Sought is the one among 8 crystals of space group R3 whose effective hole mass equals 2.706 mₑ within 0.050 mₑ. Each candidate is calculated in turn with revPBE using GPAW. The crystal structures were relaxed with PBEsol before these calculations.

For each candidate, earlier calculations provide the band gap:

| candidate | band gap (eV) |
|---|---|
| Zn2GeSnO6 | 1.39 |
| NaLiTiMoO6 | 2.37 |
| AlFe3O6 | 0.41 |
| InFe3O6 | 0.48 |
| Sc3BiO6 | 3.10 |
| Sc2AlBiO6 | 2.59 |
| Cd2GeSnO6 | 0.85 |
| Li2TiMoO6 | 2.57 |

Since earlier results for crystals of space group R3 show a larger effective hole mass mostly where the band gap is larger, the candidates are chosen with this in mind.

The search begins with AlFe3O6, which gives 1.157 mₑ. With the value below the target, Zn2GeSnO6 is tried next for its larger band gap of 1.39 eV. The result is 2.732 mₑ. The target of 2.706 mₑ is met within the tolerance by this crystal, and no further candidates are needed.